Searching crystals of three elements for a chosen formation energy

In this example, the question is which of 14 crystals of three elements has a formation energy of -0.63 eV/atom, within 0.10 eV/atom. We calculate the formation energy for one candidate at a time, using PBEsol in Quantum ESPRESSO 7.5. From earlier calculations we already know the mean nearest-neighbour distance of each candidate. The table lists them.

| candidate | mean nearest-neighbour distance (Å) |
|---|---|
| MgCd2Te3 (I-4m2) | 2.8004 |
| TaNbS5 (P2/m) | 2.2906 |
| SnSiO4 (I-4) | 1.6849 |
| CdCoAs (P4/nmm) | 2.5037 |
| TaNb2Ru9 (P-3m1) | 2.7214 |
| LiAlO2 (P4_12_12) | 1.8080 |
| Ni6SiGe2 (P-6) | 2.3424 |
| NbAl2Ni (I-4m2) | 2.6667 |
| CoRe2B2 (P4/mbm) | 2.0671 |
| ZrSnSe4 (P-4m2) | 2.6589 |
| Zr3GeO8 (I-42m) | 1.9453 |
| Ti2Ta3N5 (P-6m2) | 2.1723 |
| La3ZnO4 (P-43m) | 2.3857 |
| Mg3Sn2O5 (I4/mmm) | 2.1019 |

Earlier results for crystals of three elements show that those with a larger mean nearest-neighbour distance mostly have a higher formation energy. We can use this to guide the choice.

First on the list is CdCoAs, which gives a formation energy of -0.05 eV/atom. Because the result is too high, we choose TaNbS5, whose mean nearest-neighbour distance of 2.2906 Å is smaller. Its result is -0.65 eV/atom. That value is close enough to the target of -0.63 eV/atom, and this crystal is the one the search was after. It took two runs.